The task: find, among 14 sheets that contain iodine, one with an ionisation energy of 6.03 eV, to within 0.06 eV. Each candidate is calculated separately with r2SCAN+rVV10 in VASP. These calculations start from structures relaxed with PBE+D3(BJ). We already know the band gap of every candidate from earlier calculations. Here they are.

```
candidate          form  band gap (eV)
BiSbSe2I2      2 layers          1.626
InAgI4         2 layers          0.830
Sb2S2IBr   single layer          2.081
AuI            2 layers          1.746
NbIBrO     single layer          1.149
PbI2       single layer          2.975
BiSbI6         3 layers          2.422
SbAsI6         2 layers          2.187
SnPbI6     single layer          0.968
CrI2       single layer          0.515
CdGeI4         3 layers          2.179
CdI2           4 layers          2.584
AgI            3 layers          1.852
NaGeI3         2 layers          2.861
```

Earlier results for sheets that contain iodine give a useful rule. A larger band gap mostly comes with a higher ionisation energy. So the band gap guides the choice. The first candidate is CdI2. Its ionisation energy comes out at 6.57 eV. This is too high. So the next crystal should have a smaller band gap. We take AuI, with band gap 1.746 eV. It gives 5.07 eV. A straight line through the last two results reaches the target at a band gap near 2.282 eV. The closest candidate still left is SbAsI6 (2.187 eV), which gives 6.15 eV. A straight line through the last two results puts the target at a band gap of about 2.138 eV. Of the remaining candidates, CdGeI4 comes nearest (2.179 eV). It gives 6.05 eV. This is the crystal we wanted. It took four runs.